Runs with PBEsol in VASP are used to find the share of Ti replaced by Hf that brings the lattice parameter c of Ti (P6/mmm) to 2.8075 Å, within 0.0010 Å. Calculations are available only at 0, 2.78, 5.56 and 11.11 %.

At 0 %, the first run gives 2.7958 Å. Too low at the end of the range: the first run leaves only one side to search. Running 5.56 % next gives 2.8081 Å. The result is within the tolerance, and no further run is needed.